The task here is to find the biaxial strain in the (0001) plane at which the density of Cd2PI (R3m) comes to 5.32 g/cm³, within 0.01 g/cm³. We answer it by calculation with LDA in CP2K. Calculations are available only at the following settings: -1.5, -1, -0.5 and 0 %.

A first calculation at 0 % yields 5.29 g/cm³. It helps here to recall that stretching a crystal usually lowers its density. The value obtained so far is too low, so the next run uses −1 %, on the side this indicates, and yields 5.36 g/cm³.

A straight line through the last two runs reaches the target at about −0.43 %. The nearest setting available is −0.5 %, which gives 5.33 g/cm³. The result meets the target of 5.32 g/cm³ within the tolerance, which ends the search after three runs.